The lattice parameter a of HfTi2Pb3O9 (Cmmm) is to be brought to 5.73 Å (tolerance 0.01 Å) by varying the pressure. Each run uses CHGNet 0.3.0 in the chgnet package. Settings that can be run are limited to 0, 3, 6 and 12 GPa.

Initial setting 6 GPa. Result: 5.66 Å.

Value too low at this point. Because pressure usually shortens the lattice parameters, the correction points toward 0 GPa. Run at 0 GPa: 5.73 Å.

That meets the target 5.73 Å within tolerance. Search stopped after two runs.